For HfMoN2 (P-6m2) we search for the biaxial strain in the (0001) plane that gives a Fermi velocity of 4.683 ×10⁵ m/s within 0.030 ×10⁵ m/s. Each run is a PBE calculation in VASP 6.6.1. The setup allows runs at -4.5, -3, -1.5 and 0 % and at nothing in between.

Our first setting is 0 %. It gives 4.505 ×10⁵ m/s.

The first run sat at one end of the available range and came out too low, so only settings on one side remain. The next run uses -3 % and gives 4.697 ×10⁵ m/s.

The result lies within the tolerance, and we stop the search at this point.